Exercise: which of 11 crystals that contain magnesium has a refractive index of 1.742, within 0.030? The refractive index is calculated with LDA in VASP 6.6.1, one candidate at a time.

From earlier calculations, each candidate has a known minimum direct gap. The table gives them.

| candidate | structure | minimum direct gap (eV) |
|---|---|---|
| MgBe2P2 | P-3m1 | 2.723 |
| MgZnSe2 | P3m1 | 1.585 |
| CaMgFeH6 | F-43m | 1.480 |
| Mg2ZnO3 | P-3m1 | 3.433 |
| MgSiO3 | C2/m | 4.995 |
| SrMgO2 | R-3m | 3.739 |
| Mg4TeSe2S | Amm2 | 1.629 |
| MgO | zinc blende | 3.709 |
| MgZrO3 | P4mm | 2.331 |
| MgZn2Se3 | Imm2 | 1.633 |
| Mg5ZnO6 | P-3m1 | 3.736 |

What do earlier results tell us? For crystals that contain magnesium, the refractive index is mostly lower when the minimum direct gap is larger. We pick candidates with this in mind. The search begins with MgZrO3, which gives 2.005. Too high. We move to a larger minimum direct gap and choose MgBe2P2 (2.723 eV). This gives 3.113. The value for MgBe2P2 went away from the target. The minimum direct gap is clearly not the only factor. The search continues. We are too high. A crystal with a larger minimum direct gap should help. MgSiO3 has 4.995 eV and gives 1.722. So this is the crystal we wanted. The search took three runs.